This search concerns CoCu5Ag2 (P3m1): which strain along [1-100] under uniaxial stress gives a volume per atom of 13.46 Å³, within 0.01 Å³? Each run is a PBE calculation in VASP. We can only run the calculations at -2.25, -1.5, -0.75 and 0 %.

We start at -2.25 % and get 13.40 Å³. So far the result is too low. We know that stretching a crystal usually gives it more volume, so the next run uses -1.5 %. It gives 13.43 Å³.

A linear estimate based on the last two runs gives -0.75 %. Next is -0.75 %, the closest available setting, with a result of 13.46 Å³. The value lies within the tolerance of the target, so no further runs are needed.